# Matching a wanted volume per atom among crystals of space group P-1

The question is which of 11 crystals of space group P-1 reaches a volume per atom of 28.1 Å³, within 1.0 Å³. We answer it by calculating one candidate after the other with PBE in VASP 6.6.1. The following table gives the mean atomic mass of all candidates, known before the search begins.

| candidate | mean atomic mass (u) |
|---|---|
| PdPt3Se8 | 110 |
| NaCuH4 | 15 |
| SnO | 67 |
| AuBi5 | 207 |
| YAuC2N2 | 56 |
| I | 127 |
| CuSb5 | 112 |
| Be2H | 6 |
| Zn | 65 |
| Bi | 209 |
| ZrNb2N4 | 48 |

Earlier results for crystals of space group P-1 show that those with a higher mean atomic mass mostly have a larger volume per atom. We use this to guide the choice.

Our first candidate, ZrNb2N4, has a volume per atom of 12.3 Å³. The value lies below the target. Moving to a higher mean atomic mass, we calculate I, whose mean atomic mass is 127 u, and get 59.2 Å³. The last two results, joined by a straight line, reach the target at a mean atomic mass of roughly 75 u. SnO, with 67 u, is the nearest candidate left, and its result is 18.9 Å³. Since we are below the target, we choose a crystal with a higher mean atomic mass. PdPt3Se8, at 110 u, gives 24.0 Å³. The result is below the target. We therefore try CuSb5, with a higher mean atomic mass of 112 u, and obtain 28.4 Å³. That is close enough to the target of 28.1 Å³, so this crystal is our answer.